Calculations with PET-MAD-S 1.6 in UPET 0.3.1 are used to find the biaxial strain in its plane that gives Hf2SnSe3S3 (single layer) a mean nearest-neighbour distance of 2.6048 Å, with a tolerance of 0.0020 Å. Runs are available at -3, -1.5, 0, +1.5 and +3 % and at no intermediate or further settings.

The first run, at 0 %, gives 2.5862 Å. Because stretching a crystal usually moves its atoms apart, a value that is too low indicates which side to search. The next setting was +3 %, and the result was 2.6050 Å. This is sufficiently close to the target of 2.6048 Å, so the search ends after two runs.